The question addressed is at which biaxial strain in the (100) plane the mean nearest-neighbour distance of Si3Ge (Fmm2) comes to 2.362 Å, within 0.002 Å. It is answered with PBE calculations in VASP. Only the settings -2, -1, 0, +1 and +2 % are available for runs.

A first run is made at 0 % and gives 2.379 Å. Because stretching a crystal usually moves its atoms apart, and the value so far is too high, the search was moved to −2 %. A value of 2.361 Å was found. The target of 2.362 Å is thereby met within the tolerance. No further runs are needed.